In this exercise I search 11 crystals of space group Imm2 for a formation energy of -1.47 eV/atom, within 0.06 eV/atom, calculating one candidate at a time with PBEsol+D3(BJ) in SIESTA. Before starting, I list the volume per atom of the candidates, which earlier calculations have already provided.

| candidate | volume per atom (Å³) |
|---|---|
| Al7Sb4P3 | 24.790 |
| GaIn4As5 | 26.769 |
| GaIn4SbAs4 | 27.897 |
| Al3As2P | 21.818 |
| BaSrPb2O6 | 15.276 |
| GaIn4Sb5 | 32.762 |
| Ga2InSb3 | 29.990 |
| Ga2InN3 | 12.585 |
| Ga2InAs3 | 24.214 |
| In3AsPN | 22.305 |
| In3As2P | 26.933 |

Earlier results for crystals of space group Imm2 show that those with a larger volume per atom mostly have a higher formation energy. I use this to choose the next candidate.

My first calculation is for Al7Sb4P3, which gives -0.18 eV/atom.

Too high. The next candidate should have a smaller volume per atom, so I pick BaSrPb2O6 (15.276 Å³), which gives -1.98 eV/atom.

Too low. The next candidate should have a larger volume per atom, so I pick Al3As2P (21.818 Å³), which gives -0.42 eV/atom.

At this point I have to report that the search found nothing. From the rule I followed and the results collected, the volume per atom of the wanted crystal should lie between 15.276 Å³ and 21.818 Å³. No candidate still on my list has a volume per atom in that range. For comparison, the closest result was BaSrPb2O6's, -1.98 eV/atom.